At which pressure does Al2Ru (I4/mmm) attain a minimum optical phonon frequency of 251 cm⁻¹ within 3 cm⁻¹? I address this question with PBE in ABINIT. The settings available to me were 0, 4, 8 and 12 GPa, and I have no results in between.

The initial run at 8 GPa gives a value of 269 cm⁻¹. This is too high, and a single run does not show which direction to take, so I run a second calculation at 12 GPa. It gives 282 cm⁻¹.

From a linear estimate based on the last two runs, I expect the target near 2.5 GPa. I run the closest available setting, 4 GPa, and obtain 257 cm⁻¹. The last step helped but did not go far enough. A run further on, at 0 GPa, yields 243 cm⁻¹. The search ended without a match. Between the adjacent settings 0 GPa and 4 GPa, the result passes through 251 cm⁻¹, but neither run falls within the tolerance. Of the two, 4 GPa comes closest with 257 cm⁻¹. Interpolating linearly, I estimate that the target corresponds to about 2.3 GPa.